Screening crystals of space group Pmm2 that contain oxygen for a target density

Among 10 crystals of space group Pmm2 that contain oxygen, one with a density of 8.45 g/cm³ within 0.20 g/cm³ is sought. PBEsol calculations in VASP, one candidate at a time. Each candidate with its mean atomic mass, known beforehand:

| candidate | mean atomic mass (u) |
|---|---|
| V2O5 | 26 |
| NaLaHf2O6 | 61 |
| Nb2AgBiO6 | 60 |
| TiSnPb2O6 | 68 |
| Ba2In2O5 | 65 |
| K2Al2TeSO2 | 40 |
| ScTaSn2O6 | 56 |
| ZrHf2SnO8 | 58 |
| NaLiCdSiO4 | 29 |
| RbTiSeO | 57 |

Among crystals of space group Pmm2 that contain oxygen, those with a higher mean atomic mass have mostly had a higher density in earlier results, which guides the search.

For NaLaHf2O6, the first candidate, density is 7.56 g/cm³.

Since the target is undershot, the next candidate is TiSnPb2O6, whose mean atomic mass is higher at 68 u, and it returns 8.55 g/cm³.

Match found after two runs: this crystal meets 8.45 g/cm³ within tolerance.